Maximum zone-centre phonon frequency without LO shift among crystals of four elements

Among 14 crystals of four elements, one is sought whose maximum zone-centre phonon frequency without LO shift equals 187 cm⁻¹ to within 20 cm⁻¹. Candidates are calculated in turn with PET-OMat-S, using UPET 0.3.1. Listed below is the bulk modulus of each candidate, as found in earlier calculations.

```
candidate     structure  bulk modulus (GPa)
Al2GaAs2N          P3m1               75.39
LuFe2B2C         I4/mmm              175.96
AlGa3P3N           Pmm2               90.50
AlTlSeS          P4/mmm               49.77
Al2Ga3Bi2Sb3        R3m               40.06
GaInBiSb            R3m               34.66
Nb2MoSi5Ge           Cm              167.69
Hf2VMn4W           R-3m              192.04
MgCdSn2P4           I-4               55.41
Nb4Bi2SbAs           Pc              121.71
Al4SbAs2P            Cm               64.30
TiNbV2N4           P3m1              236.18
BaCoSeO            Cmcm               47.02
CrWMo6N8             Pm              346.97
```

The choice follows a trend seen in earlier results for crystals of four elements, in which a higher bulk modulus mostly goes with a higher maximum zone-centre phonon frequency without LO shift.

For MgCdSn2P4, the first candidate, the calculation yields 349 cm⁻¹.

Since the value is too high, GaInBiSb is calculated next, its bulk modulus (34.66 GPa) being lower. The result is 173 cm⁻¹.

This crystal therefore meets the requirement, and the search ends.